Calculations with CP2K at the optB88-vdW level are used to find the shear strain between [110] and [001] at which BaSrZr2O6 (Fm-3m) has a band gap of 3.096 eV ± 0.008 eV. The permitted settings are 0, +1.12, +2.25 and +3.38 %. No other values can be requested.

Starting value: 3.192 eV at 0 %. After the first run, at a boundary setting, the value exceeded the target. The search continues on the one remaining side with +2.25 %, which yields 3.095 eV. With 3.095 eV at +2.25 %, the target of 3.096 eV is met after two runs.